This section identifies a crystal among 10 crystals that contain boron whose density of states near the Fermi level equals 0.412 states/eV per atom within 0.020 states/eV per atom. Each candidate is calculated in turn with PBEsol in SIESTA 5.4.2. A preceding relaxation with PBE provides the crystal structures used here.

For every candidate, the mean atomic mass is already known and appears in the table below.

| candidate | structure | mean atomic mass (u) |
|---|---|---|
| FeMoB2 | I4_1md | 43.35 |
| AlB4P5 | R3m | 22.51 |
| TiMoB2 | I4_1md | 41.36 |
| Mo3B | Cmcm | 74.67 |
| MnB | Pnma | 32.87 |
| MnCoB2 | Pmn2_1 | 33.87 |
| FeCoB2 | Pmn2_1 | 34.10 |
| CrFeB8 | C2/m | 19.43 |
| CoPtB2 | Pmn2_1 | 68.91 |
| Hf4Cr2BN | P-3m1 | 105.35 |

Among crystals that contain boron, earlier results indicate that the mean atomic mass and the density of states near the Fermi level mostly rise together, with a higher mean atomic mass pointing to a higher density of states near the Fermi level. This guides the search.

Our first calculation, for AlB4P5, gives 0.101 states/eV per atom.

This is too low, so we turn to a crystal with a higher mean atomic mass: CoPtB2, with a mean atomic mass of 68.91 u, gives 0.406 states/eV per atom.

This crystal is therefore the one we look for, and the search ends.